Candidates are drawn from 14 crystals of space group P-43m that contain phosphorus, and for each in turn the formation energy is calculated with PET-OMAD-S in UPET. The aim is a value of -0.1849 eV/atom, within 0.0200 eV/atom.

The candidates and their known mean atomic masses are listed here.

| candidate | mean atomic mass (u) |
|---|---|
| AlGa3P4 | 45 |
| In4As3P | 89 |
| Li4Zn4As3P | 45 |
| Al3GaP4 | 34 |
| In4PN3 | 67 |
| In4P3N | 71 |
| In4BiP3 | 95 |
| GaB3P4 | 28 |
| Ga4P3N | 48 |
| B4P3N | 19 |
| Ga4SbP3 | 62 |
| Al4Sb3P | 63 |
| Al4P3N | 27 |
| Al3InP4 | 40 |

In earlier results for crystals of space group P-43m that contain phosphorus, those with a higher mean atomic mass have mostly shown a higher formation energy. The search makes use of this.

1. For GaB3P4, the first candidate, the formation energy comes out at -0.2354 eV/atom.
2. The value lies below the target, so Al3GaP4, whose mean atomic mass of 34 u is higher, is calculated next, giving -0.5249 eV/atom.
3. Al3GaP4 does not follow the expected tendency: its result moves away from the target, so factors other than the mean atomic mass play a part. With the result below the target, In4P3N follows, having a mean atomic mass of 71 u, which is higher. Its result is -0.0708 eV/atom.
4. A linear estimate from the last two results places the target near a mean atomic mass of 62 u. The closest remaining candidate is Ga4SbP3, at 62 u, which yields -0.2822 eV/atom.
5. Linear estimation from the last two results points to a mean atomic mass near 66 u. In4PN3, whose mean atomic mass is 67 u, is the closest left, and it gives 0.0597 eV/atom.
6. A straight line through the last two results puts the target at a mean atomic mass of about 63 u. Of the candidates left, Al4Sb3P comes nearest (63 u), and it gives -0.1917 eV/atom.

With the target of -0.1849 eV/atom met within the tolerance, the search ends here, after six runs, with this crystal.